Selecting one of the crystals that contain gallium by its elastic constant C44

Among 15 crystals that contain gallium, we seek one whose elastic constant C44 is 39.6 GPa, to within 3.0 GPa. Each candidate is calculated in turn with PET-OMat-S, using UPET. Earlier work has established the mean nearest-neighbour distance of all candidates. The values are as follows.

```
candidate    structure  mean nearest-neighbour distance (Å)
GaIn2As3         I-4m2                               2.5976
NaGaSe2          I-42d                               2.5611
Al2GaB2N5          R3m                               1.7056
Sc2Ga3InN6          R3                               2.0097
Ga3InSb4           R3m                               2.7098
Al2GaInSb4       P-4m2                               2.7241
LaGa2N3          P-3m1                               2.2738
Ga5Bi2Sb3          R3m                               2.7174
GaCo2NiN        P4/mmm                               2.0285
Ga3W2             P4/m                               2.5923
Y2Sc2GaN5          R3m                               2.2990
Y2GaN3          I4/mmm                               2.1956
Ga5C3N          P6_3mc                               1.9920
Al2Ga2SbAs3        R3m                               2.5240
CrGaP            P-62m                               2.4314
```

Earlier results for crystals that contain gallium show that those with a larger mean nearest-neighbour distance mostly have a lower elastic constant C44. This guides the choice of the next candidate. We begin with Ga5C3N, for which the calculation gives 81.0 GPa. As the result is too high, we proceed to CrGaP, whose mean nearest-neighbour distance of 2.4314 Å is larger. The calculation gives 39.9 GPa. This meets the requirement, and the search is complete after two runs.